One candidate at a time, the effective electron mass of 10 crystals with the zinc-blende structure is calculated with WC in FLEUR MaX-R8.1 until one comes to 0.08 mₑ within 0.01 mₑ. The crystal structures had been relaxed beforehand with PBEsol.

The minimum direct gap of each candidate, from earlier calculations, is listed below.

| candidate | minimum direct gap (eV) |
|---|---|
| SiC | 4.48 |
| BN | 8.83 |
| MgSe | 2.50 |
| GaN | 1.69 |
| AlP | 3.14 |
| ZnSe | 1.21 |
| BP | 3.41 |
| BAs | 3.26 |
| ZnTe | 1.20 |
| MgTe | 2.33 |

In crystals with the zinc-blende structure, as earlier results show, a larger effective electron mass mostly accompanies a larger minimum direct gap. The search uses this as a guide.

1. The search starts with AlP, which gives 0.32 mₑ.
2. As the value is above the target, ZnTe is chosen next for its smaller minimum direct gap of 1.20 eV. It yields 0.08 mₑ.

That matches the target of 0.08 mₑ within the tolerance, so this is the crystal looked for, found after two runs.